### Which biaxial strain in the (0001) plane gives Co3RuSi3Ge (R3) the wanted density

I looked for the biaxial strain in the (0001) plane that brings the density of Co3RuSi3Ge (R3) to 7.746 g/cm³, within 0.010 g/cm³, using PBEsol in VASP and trying one setting after another. I should add that I can only run the calculations at -1.5, -0.75, 0, +0.75 and +1.5 % and at nothing in between.

I started at 0 % and got 7.810 g/cm³. Since the value was too high and stretching a crystal usually lowers its density, the sensible next step was +1.5 %. It gave 7.676 g/cm³. On a straight line through the previous two points the target falls at about +0.72 %. Taking the nearest setting, +0.75 %, gave 7.742 g/cm³. Since this lies within the tolerance, the search was complete after three runs.